### Finding a suitable maximum zone-centre phonon frequency without LO shift among crystals of four elements

I wanted to find out which of 16 crystals of four elements had a maximum zone-centre phonon frequency without LO shift of 221 cm⁻¹, within 30 cm⁻¹. The candidates were calculated one at a time with MACE-MPA-0+D3(BJ) in MACE 0.3.16.

Earlier calculations had given the bulk modulus for each candidate, as shown in the following table.

| candidate | structure | bulk modulus (GPa) |
|---|---|---|
| LaTaSn2O6 | C2/m | 91.44 |
| AlInCu2O4 | C2/m | 147.42 |
| Al5GaAs4P2 | Cm | 91.14 |
| LaYAl2O6 | Imm2 | 193.40 |
| GaTlSeS | P3m1 | 29.46 |
| Li2TaPO6 | R-3 | 179.67 |
| TiPtSe2S2 | P2/m | 35.87 |
| GeSn3Se3S5 | Pm | 34.74 |
| PtSn3Se3S5 | Pm | 40.81 |
| RbBH8O7 | P-1 | 21.00 |
| GaIn3Sb2As2 | P-4m2 | 52.43 |
| BaSr2Hf3O9 | P4/mmm | 167.79 |
| LaAl2BiO6 | P-3m1 | 156.83 |
| SrCaZr2O6 | Cmmm | 154.35 |
| GaIn3Cu4O8 | C2/m | 123.79 |
| InSb3Te3Se3 | Cm | 35.70 |

Earlier results showed a trend for crystals of four elements: those with a higher bulk modulus mostly had a higher maximum zone-centre phonon frequency without LO shift. This guided which candidate was tried. I started with AlInCu2O4, which gave 675 cm⁻¹. To bring the value down, a candidate with a lower bulk modulus was needed. The choice was GaIn3Cu4O8, at 123.79 GPa, and its result was 628 cm⁻¹. This was too high, so a crystal with a lower bulk modulus was chosen next: LaTaSn2O6, whose bulk modulus was 91.44 GPa. It gave 750 cm⁻¹. The result for LaTaSn2O6 moved away from the target, against the rule of thumb, which showed that the bulk modulus was not all that mattered. The search continued. Because the result was too high, the search turned to a lower bulk modulus. GaIn3Sb2As2, with a bulk modulus of 52.43 GPa, gave 215 cm⁻¹. This matched the target of 221 cm⁻¹, and the search was stopped.